## Minimum optical phonon frequency among crystals that contain phosphorus

For 12 crystals that contain phosphorus, the minimum optical phonon frequency is calculated successively with PET-OMat-S in UPET until one is found with a value of 275.23 cm⁻¹, within 9.00 cm⁻¹.

The table below lists the bulk modulus of every candidate, taken from earlier calculations.

```
candidate         bulk modulus (GPa)
Ga6As4PN (Pmm2)                69.25
TaWMo2P4 (Pmm2)               210.76
Al3GaB2P6 (P31m)               96.41
Nb2W2As3P5 (Cm)               138.84
Y2MgP2Br2 (R3m)                33.82
AlGa2Sb2P (Imm2)               53.24
B4PN3 (Cm)                    273.77
AlGa5As5P (Pm)                 63.52
B4PN3 (Pm)                    271.52
Cu3AsP (Pmm2)                  85.62
Fe3NiP2 (Pmn2_1)              211.11
CaMnFeP2 (I-4m2)               83.09
```

The choice of candidates rests on earlier findings for crystals that contain phosphorus, according to which their bulk moduli and minimum optical phonon frequencies mostly increase together. The search begins with Fe3NiP2, for which the calculation gives 125.10 cm⁻¹. Since the value falls short of the target, the search turns to a crystal with a higher bulk modulus, namely B4PN3 (Cm) (273.77 GPa). The result is 289.72 cm⁻¹. A linear estimate based on the last two calculations gives a bulk modulus of approximately 268.25 GPa. The search continues with B4PN3 (Pm), whose bulk modulus of 271.52 GPa is the nearest available, and obtains 270.56 cm⁻¹. This crystal thus satisfies the condition of the search, which ends here.